This search goes through 8 lead-doped crystals, one at a time, until one shows a substitution energy of 2.036 eV within 0.070 eV. Method: LDA in GPAW. Each candidate and its change in volume per atom, computed earlier:

\begin{tabular}{lrrr}
\hline
candidate & crystal structure & defect & change in volume (\%) \\
\hline
Al10WMo & P312 & Pb-doped, cell of 36 atoms & 2.016 \\
AlIn5As6 & P3m1 & Pb-doped, cell of 36 atoms & 1.230 \\
Al4AsP3 & Amm2 & Pb-doped, cell of 32 atoms & 2.027 \\
GaCuSe2 & I-42d & Pb-doped, cell of 32 atoms & 2.686 \\
Li2AgSn & Heusler & Pb-doped, cell of 32 atoms & 0.775 \\
Al3InC3 & P-6m2 & Pb-doped, cell of 28 atoms & 0.420 \\
GaAlAs2 & P3m1 & Pb-doped, cell of 48 atoms & 1.826 \\
WMoSi3Ge & P4mm & Pb-doped, cell of 24 atoms & 5.878 \\
\hline
\end{tabular}

The choice follows earlier results for lead-doped crystals: those with a larger change in volume per atom mostly have a higher substitution energy as well.

A first calculation for Pb-doped WMoSi3Ge gives 7.331 eV. The value lies above the target. A smaller change in volume per atom is called for, and Pb-doped GaAlAs2, at 1.826 %, gives 2.000 eV. With 2.000 eV for Pb-doped GaAlAs2, the search ends after two runs.